The biaxial strain in the (001) plane at which Sc2AsPO8 (I-4m2) reaches a target mean nearest-neighbour distance

Calculations with r2SCAN in VASP were used to find the biaxial strain in the (001) plane at which Sc2AsPO8 (I-4m2) has a mean nearest-neighbour distance of 1.700 Å, within 0.001 Å. Runs can be performed at -1.5, -0.75, 0, +0.75 and +1.5 %, and at no other setting.

We started at +0.75 % and obtained 1.709 Å. So far the result is too high. It is known that stretching a crystal usually moves its atoms apart. The search therefore moves to -0.75 %. There the value is 1.700 Å. This lies within the tolerance of the target value. No further runs are needed.